Setting the biaxial strain in the (0001) plane to obtain a target volume per atom for MgGeN2 (R-3m)

We want to know the biaxial strain in the (0001) plane for which the volume per atom of MgGeN2 (R-3m) comes to 9.95 Å³ within 0.04 Å³. Calculations with PBEsol, carried out in Quantum ESPRESSO, will tell us. The set of possible settings is fixed: runs can be made at -1.5, 0, +1.5 and +3 %, but not at any other value.

The first calculation, at −1.5 %, yields 9.22 Å³. Our current result is too low, and we know that stretching a crystal usually gives it more volume. This tells us which side of the range to search, and the next run, with 0 %, gives 9.47 Å³. The linear estimate based on the last two runs is about +2.9 %. Since +3 % is the nearest setting we have, we run there and find 9.97 Å³. This lies within the tolerance of the target, so the search ends here.